For Ge4Se3S (Pm), which strain along [010] under uniaxial stress gives a mean nearest-neighbour distance of 2.5327 Å, within 0.0005 Å? We answer this with calculations in VASP, using rev-vdW-DF2. Runs are possible at -2.25, -1.5, -0.75 and 0 % and at no other settings.

We begin at 0 %, which gives 2.5427 Å. The current value is too high. It is known that stretching a crystal usually moves its atoms apart, so the appropriate next step is −0.75 %, for which the value is 2.5409 Å.

The direction was right, but the step fell short, so we continue to −2.25 %. The result is 2.5325 Å. That is close enough to the target to count, and the search ends here.

Below, the runs just described are listed in the order in which they took place.

```
strain (%)  mean nearest-neighbour distance (Å)
0                                        2.5427
−0.75                                    2.5409
−2.25                                    2.5325
```